The aim is to find, by calculation with PBE in SIESTA, the share of S replaced by Te for which the volume per atom of CdS (zinc blende) equals 30.835 Å³ within 0.400 Å³. Calculations are available at 0, 25, 50 and 75 % and at no other settings.

The search opens with a run at 0 %, which gives 26.202 Å³. Too low a value from the first run, made at the end of the available range, leaves only one direction open. The next run therefore uses 50 % and gives 31.012 Å³. That is close enough to the target of 30.835 Å³, so no further run is needed.